Finding a target minimum direct gap within crystals of space group Cmc2_1

Among 13 crystals of space group Cmc2_1, I search for a minimum direct gap of 2.1 eV within 0.2 eV, using HSE06@PBE in GPAW for one candidate after another. All structures come from an earlier relaxation with PBEsol.

The table gives the known mean atomic mass of each candidate.

```
candidate    mean atomic mass (u)
LaTaO4                       64.0
Rb2S3                        53.4
Ba2InSbSe5                  100.7
BaCa2As2                     73.5
Li2GeO3                      22.4
Ba2PbAs2                    126.3
Sr2YInSe5                    86.0
Li2SiO3                      15.0
K2S3                         34.9
Li2PbO3                      44.8
Li2SnO3                      30.1
BaMo2Se2O11                  41.4
ZnCd2Te3                    112.2
```

In earlier results for crystals of space group Cmc2_1, the minimum direct gap mostly falls as the mean atomic mass rises, so a higher mean atomic mass points to a smaller minimum direct gap. I picked candidates on that basis.

1. Starting with LaTaO4, I obtain a minimum direct gap of 5.4 eV.
2. Since the value is above the target, I choose Ba2PbAs2, whose mean atomic mass is higher at 126.3 u. Its result is 0.9 eV.
3. The last two results, joined by a straight line, suggest a mean atomic mass of about 109.7 u. I take ZnCd2Te3 (112.2 u) as the nearest candidate left and get 1.6 eV.
4. A linear estimate from the last two results points to a mean atomic mass near 102.1 u. The closest remaining candidate is Ba2InSbSe5, at 100.7 u, which gives 2.0 eV.

This crystal meets the target of 2.1 eV, which ends the search.